**Tuning the effective hole mass of Li2S (antifluorite) by share of S replaced by Te**

The effective hole mass of Li2S (antifluorite) should come to 0.60 mₑ, within 0.01 mₑ. The share of S replaced by Te that achieves this is sought with PBEsol in Quantum ESPRESSO. The available settings are 0, 25, 75 and 100 %, and nothing in between can be run.

A first calculation at 75 % returns 0.48 mₑ.

Below target. A second run at 0 % is needed to see the direction, and it gives 0.70 mₑ.

By a linear estimate, the target lies near 34 %. The next run uses the nearest setting, 25 %, and returns 0.60 mₑ.

Here the search ends, since the result is within the tolerance.